At which biaxial strain in the (111) plane does the mean nearest-neighbour distance of ZnO (zinc blende) come to 2.004 Å, within 0.001 Å? We answer this with PET-OMat-S calculations in UPET 0.3.1. Calculations are available only at -1.5, -1, -0.5 and 0 %.

Starting at -1 %, we obtain 1.996 Å.

The value so far is too low. Since stretching a crystal usually moves its atoms apart, the next run used 0 %, which gave 2.004 Å. This result lies within the tolerance, which ends the search after two runs.